**Finding the biaxial strain in the (010) plane at which Ba2TiSnO6 (Pmm2) reaches a set density**

At which biaxial strain in the (010) plane does the density of Ba2TiSnO6 (Pmm2) reach 6.264 g/cm³, within 0.008 g/cm³? We answer this with PET-OMat-S calculations in UPET. We can only run the calculations at -0.5, 0, +0.5 and +1 %.

The search opens with a run at 0 %, which gives 6.331 g/cm³. Because stretching a crystal usually lowers its density and the current value is too high, the next setting to try is +1 %. This yields 6.247 g/cm³. The results at 0 % and +1 % enclose the target. Next comes +0.5 %, between them, which gives 6.289 g/cm³. No setting meets the tolerance. The target 6.264 g/cm³ falls between +0.5 % and +1 %, two neighbouring settings, and the closer of the two is +1 % at 6.247 g/cm³. Interpolating linearly between them gives about +0.80 %.